The volume per atom of W3Mo2 (Fmmm) depends on the biaxial strain in the (100) plane. We look for the biaxial strain in the (100) plane at which it equals 15.52 Å³, within 0.03 Å³. All runs use PBE in CP2K. Only the settings -3.6, -2.4, -1.2 and 0 % are available for the calculations.

At 0 %, the calculation gives 16.00 Å³.

The value so far is too high. We know that stretching a crystal usually gives it more volume. This tells us which side to search. The next setting is -1.2 %, and it gives 15.75 Å³.

A linear estimate from the last two runs gives about -2.3 %. The nearest setting we can use is -2.4 %. There the value is 15.53 Å³.

The value matches the target within the tolerance. The search is complete after three runs.